### Screening crystals that contain indium for a target volume per atom

Which of 14 crystals that contain indium has a volume per atom of 13.434 Å³, within 0.700 Å³? We calculate the volume per atom one candidate at a time with PBE in Quantum ESPRESSO.

For each candidate, the mean atomic mass is already available, as shown in the following table.

```
candidate     structure  mean atomic mass (u)
InAuP2            P-4m2                 93.43
AlIn5As6             Cm                 87.55
AlIn7As6P2           Pm                 83.89
AlGa3InSb5         Imm2                 95.98
In2BSb2P          I-4m2                 85.82
InSb               C2/m                118.29
TiIn               R-3m                 81.34
GaInO3              R-3                 46.51
Ga2InN3              Cm                 49.38
InB3N4            P-43m                 25.41
Ga3InAsN3          Amm2                 55.12
Ga2In3SbAsP3         Pm                 77.35
AlGaInN3             Cc                 42.26
InAlN2            P-4m2                 42.45
```

For crystals that contain indium, earlier results indicate that the volume per atom is mostly larger where the mean atomic mass is higher, and the search made use of this.

For the first candidate, AlGa3InSb5, the calculation gives 31.353 Å³.

To bring the result down, we choose a crystal with a lower mean atomic mass, AlGaInN3 at 42.26 u, which gives 12.613 Å³.

Following a linear estimate of about 44.61 u for the mean atomic mass, we choose GaInO3, the closest remaining candidate at 46.51 u, and obtain 11.541 Å³.

The result for GaInO3 moved away from the target, against the rule of thumb, so the mean atomic mass is not all that counts. The search continues. With the result too low, the search moves to Ga3InAsN3, whose mean atomic mass of 55.12 u is higher, and obtains 15.440 Å³.

A straight line through the last two results puts the target at a mean atomic mass of about 50.69 u. Of the remaining candidates, Ga2InN3 comes closest (49.38 u), and it gives 13.068 Å³.

The search thus ends with this crystal as the one that was sought.